### Locating the pressure at which ScAl3 (Cu3Au type) reaches a target change in volume per atom

Target: a change in volume per atom of −13.86 % for ScAl3 (Cu3Au type), within 0.60 %. Variable: pressure. Method: PBE in GPAW. Runs are available only at 5, 10, 15 and 20 GPa.

First run, at 5 GPa: −5.04 %. Run one sat at the edge of the available settings and came out too high. With one side left to search, 10 GPa is next. Result: −9.03 %. The last two runs, joined by a straight line, put the target near 16.1 GPa. The run at 15 GPa, the closest setting available, gives −12.35 %. The step was in the right direction but too small. At 20 GPa, further along, the result is −15.17 %. The search ends without a match. Settings 15 GPa and 20 GPa are adjacent and bracket the target of −13.86 %. Neither result is within tolerance. Closest: 20 GPa, with −15.17 %. A straight line between them gives about 17.7 GPa.